Density of CuRhO2 (R-3m) as a function of biaxial strain in the (0001) plane

The target is a density of 7.007 g/cm³ for CuRhO2 (R-3m), to within 0.020 g/cm³. The setting varied is biaxial strain in the (0001) plane, and each run uses PBEsol in SIESTA 5.4.2. Calculations are available only at the following settings: -1.5, 0, +1.5 and +3 %.

The search begins at 0 %, with a result of 7.120 g/cm³. It is known that stretching a crystal usually lowers its density. With the current value too high, the next run uses +3 % and yields 6.872 g/cm³. The last two runs, joined by a straight line, point to roughly +1.4 %. +1.5 % is the closest setting available and yields 6.995 g/cm³. That result meets the target of 7.007 g/cm³ within the tolerance, so no further runs are needed.

The runs described above are listed below in the order in which they were made.

| strain (%) | density (g/cm³) |
|---|---|
| 0 | 7.120 |
| 3 | 6.872 |
| 1.5 | 6.995 |